The task is to find the biaxial strain in the (010) plane at which AlGa3AsP3 (Cm) has a band gap of 1.08 eV, to within 0.03 eV. I use PBE in GPAW for the runs. Runs are possible at -1.5, 0, +1.5 and +3 %, and at no settings outside this list.

My first run is at 0 % and gives 1.33 eV.

This is too high. To learn which way to move, I run a second point at -1.5 %, which gives 1.37 eV.

Since the result moved away from the target, I go the other way, to +1.5 %, and get 1.08 eV.

The value is within the tolerance, which completes the search in three runs.